Which of 14 crystals that contain germanium has a mean nearest-neighbour distance of 1.5954 Å, within 0.0300 Å? The mean nearest-neighbour distance is calculated with optB88-vdW in VASP 6.6.1, one candidate at a time. The mean atomic mass of each candidate is already known and is listed below.

| candidate | structure | mean atomic mass (u) |
|---|---|---|
| NbW2Si3Ge3 | I4mm | 84.75 |
| Ge3SnO8 | Immm | 38.72 |
| Si3Ge | P-6m2 | 39.22 |
| NiPtSiGe | Pm | 88.62 |
| NiPtGe2 | Pmc2_1 | 99.76 |
| Si4GeC | P3m1 | 32.83 |
| GeC5 | P3m1 | 22.11 |
| CaAl2Ge2 | P-3m1 | 47.86 |
| ZnPtGe2 | P-3m1 | 101.43 |
| PtGe | wurtzite | 133.86 |
| GeC | P6_3mc | 42.32 |
| GeSiC2 | R3m | 31.18 |
| NiPd2PtGe4 | Pm | 94.64 |
| PdRuGe2 | Pmc2_1 | 88.19 |

Earlier results for crystals that contain germanium show that those with a higher mean atomic mass mostly have a larger mean nearest-neighbour distance. This trend guides the choice of candidates. Starting with NiPtGe2, the result is 2.4261 Å. The value is too high, so we turn to GeC5, whose mean atomic mass is lower at 22.11 u. Its result is 1.6006 Å. This crystal meets the target of 1.5954 Å within the tolerance, and the search stops.